This section traces a search for the strain along [1-100] under uniaxial stress at which the density of Si5Ge2SnC4 (P3m1) equals 4.263 g/cm³, within 0.005 g/cm³, based on PET-OMat-S calculations performed in UPET 0.3.1. Calculations are available only at the following settings: -2.4, -1.2, 0, +1.2 and +2.4 %.

Starting at 0 %, the result is 4.306 g/cm³. The current value is too high, and the physics offers a clear guide here: stretching a crystal usually lowers its density. Following this, the search turns to +1.2 %, where the value is 4.277 g/cm³. The direction was correct, though the step was not large enough. At +2.4 %, further on, the value is 4.250 g/cm³. No available setting meets the target of 4.263 g/cm³ within the tolerance. The results for the neighbouring settings +1.2 % and +2.4 % bracket it, but both miss. Of the two, +2.4 % comes closest, giving 4.250 g/cm³, and linear interpolation places the target at roughly +1.8 %.